We are given 8 crystals that contain antimony and wish to find one whose phonon-limited resistivity at 300 K lies within 1.0 μΩ cm of 4.4 μΩ cm. The phonon-limited resistivity at 300 K is computed for a single candidate at a time, with r2SCAN in the unnamed plane-wave code.

From earlier calculations, the Drude plasma energy of each candidate is already known, as listed below.

| candidate | structure | Drude plasma energy (eV) |
|---|---|---|
| MgNiSb | half-Heusler | 5.89 |
| Mo2SbP | P-6m2 | 4.95 |
| Sc3Sb2S | P-3m1 | 3.23 |
| Ir2Sb | antifluorite | 6.93 |
| Lu3Sb2S | P-3m1 | 3.53 |
| MoSb | WC type | 4.33 |
| SnSb | I4mm | 6.86 |
| ScSb | rock salt | 2.63 |

We are guided by earlier results for crystals that contain antimony: within this group, a higher Drude plasma energy mostly goes with a lower phonon-limited resistivity at 300 K.

We begin with MoSb, and its phonon-limited resistivity at 300 K is found to be 23.1 μΩ cm.

The result is above the target. The next candidate should have a higher Drude plasma energy, and SnSb, at 6.86 eV, gives 11.1 μΩ cm.

Since the value is too high, we choose Ir2Sb, with a higher Drude plasma energy of 6.93 eV, and obtain 4.5 μΩ cm.

This is the crystal we were looking for, so the search ends here.